### Finding the biaxial strain in the (001) plane at which Sr2MnFeO6 (P4/mmm) reaches a target mean nearest-neighbour distance

The task is to tune the biaxial strain in the (001) plane for Sr2MnFeO6 (P4/mmm) until its mean nearest-neighbour distance is 2.055 Å, give or take 0.001 Å. Each run is a PBEsol calculation in VASP. The available settings are -0.75, 0, +0.75 and +1.5 %. No other values can be run.

The search begins at 0 %, where the value is 2.052 Å. So far the value is too low. Physics helps here: stretching a crystal usually moves its atoms apart. The next run therefore uses +1.5 % and gives 2.058 Å. Draw a straight line through the last two points. It hits the target near +0.75 %. The next run is at +0.75 % and gives 2.055 Å. This is within the tolerance. The search ends after three runs.